At what biaxial strain in the (001) plane does the volume per atom of SiGeO4 (Cmmm) come to 8.51 Å³, within 0.02 Å³? Calculations with LDA in SIESTA 5.4.2 provide the answer. I could run the calculations only at the following settings: -1, 0, +1 and +2 %.

I began at −1 %, which gave 8.39 Å³. The last result was too low, and because stretching a crystal usually gives it more volume, the following run used +1 %. It returned 8.64 Å³. According to a linear estimate, the target lies at about 0.0 %. The run at 0 %, as close to this as the settings allow, gave 8.52 Å³. With this value inside the tolerance, I ended the search, having made three runs.

The table below collects each of these runs in chronological order.

| strain (%) | volume per atom (Å³) |
|---|---|
| −1 | 8.39 |
| 1 | 8.64 |
| 0 | 8.52 |